# Screening crystals of space group P2/m by formation energy

One at a time, 15 crystals of space group P2/m are calculated with PBEsol in VASP 6.6.1 until one shows a formation energy of -0.6136 eV/atom, within 0.0500 eV/atom. Already known for each candidate is the mean atomic mass, given in the following table.

```
candidate   mean atomic mass (u)
In4CuAu3                   139.2
LuScIn2N4                   63.2
InAgAuSn                   134.6
Cu2AgPt                    107.5
Ga3SbAs2                    80.1
MnFe2Ni3                    57.1
Na3Cr3GeO8                  28.4
HfInC2                      79.3
TiCrAgS4                    48.0
NaLaZn4P4                   54.7
NiSbS4                      51.4
InBi                       161.9
Sc2GaInN4                   41.3
SrHfZn4Sb4                 101.5
NaMgHBr2                    41.6
```

Among crystals of space group P2/m, a higher mean atomic mass has mostly gone with a higher formation energy in earlier results, and this guides the search.

The first candidate is NaMgHBr2, and its formation energy comes out as -1.1416 eV/atom.

Next, because the value is too low, comes HfInC2, whose mean atomic mass of 79.3 u is higher. Its result is 0.3697 eV/atom.

Taking a straight line through the last two results, a mean atomic mass of about 54.8 u should meet the target. This makes NaLaZn4P4, at 54.7 u, the next choice, and it gives -0.5972 eV/atom.

Since this is within the tolerance of the target value, this crystal is the one that was looked for, found after three runs.